**Locating a crystal with a set minimum direct gap among crystals that contain sulfur**

Among 14 crystals that contain sulfur, a minimum direct gap of 2.03 eV, within 0.06 eV, is sought. Each candidate is calculated in turn with PBEsol+D3 in GPAW 26.7.0. Before these calculations, each structure was relaxed with PBE+D3(BJ).

The candidates and their known mean atomic mass are as follows.

| candidate | mean atomic mass (u) |
|---|---|
| Al4Se3S (P3m1) | 47.11 |
| Al8Se5S3 (P3m1) | 44.18 |
| Sb4Se3S3 (Pmc2_1) | 82.01 |
| SnS2 (CdI2 type) | 60.94 |
| Ga8Se5S3 (P3m1) | 65.55 |
| Al2SeS (P3m1) | 41.25 |
| Sb2SeSI2 (Pmn2_1) | 101.39 |
| In2SeS (P3m1) | 85.17 |
| GaS (P-6m2) | 50.89 |
| Sn2SeS3 (P3m1) | 68.76 |
| SnSeS (P2/m) | 76.58 |
| Al4Te2SeS (P3m1) | 59.27 |
| Sn3Se4S2 (Cm) | 81.79 |
| BPS4 (I222) | 28.34 |

Among crystals that contain sulfur, those with a higher mean atomic mass have mostly had a smaller minimum direct gap in earlier results, and the search uses this.

Starting with In2SeS gives a minimum direct gap of 0.35 eV. The value lies below the target, so Al2SeS is chosen for its lower mean atomic mass, 41.25 u. It yields 2.28 eV. Following a linear estimate, the target should lie at a mean atomic mass of about 46.94 u. No remaining crystal is closer to this than Al4Se3S, at 47.11 u. Its result is 2.08 eV. The result is within the tolerance. This crystal is the one sought, found after three runs.